Using AM05 in SIESTA 5.4.2, we calculate the formation energy of 13 crystals of space group C2/m one by one until a value of -3.31 eV/atom, within 0.10 eV/atom, turns up. For each candidate, the mean nearest-neighbour distance from earlier calculations is listed here.

```
candidate   mean nearest-neighbour distance (Å)
Li3Hg2SbO6                                 2.12
Hf5P5O2                                    2.33
InCu2                                      2.55
Na3In2Cl5                                  2.87
SrCaCd4Sb4                                 2.93
Y2Hf2O7                                    2.01
Nb2O5                                      1.87
Hf3CN2                                     2.25
ScAlO3                                     1.84
TlBiSeS                                    2.96
AgSbO2                                     2.09
ScTaO4                                     1.93
MgBi2O6                                    2.06
```

The choice is guided by earlier results for crystals of space group C2/m, where a larger mean nearest-neighbour distance mostly went along with a higher formation energy.

1. First up is Hf3CN2, which gives -1.76 eV/atom.
2. The last value is too high. A smaller mean nearest-neighbour distance points to ScAlO3, at 1.84 Å, which gives -3.27 eV/atom.

The value is within the tolerance, so the search ends with this crystal after two runs.